At what share of Sc replaced by Zr does ScRuP (P-62m) reach a mean nearest-neighbour distance of 2.537 Å, within 0.001 Å? I worked it out with MACE-MPA-0 calculations in MACE. Keep in mind that I can only compute at 0, 33.3, 66.7 and 100 %.

At 100 % the first calculation gives 2.550 Å. With the first run placed at one end of the range of settings and its result too high, all remaining candidates lie on a single side. Among them, 66.7 % comes next, and it gives 2.547 Å. The last step helped but wasn't enough, so I went further to 33.3 %, which comes out at 2.540 Å. That moves toward the target but falls short, so I pushed on to 0 %. The result is 2.537 Å. That is within the tolerance, so I stopped there.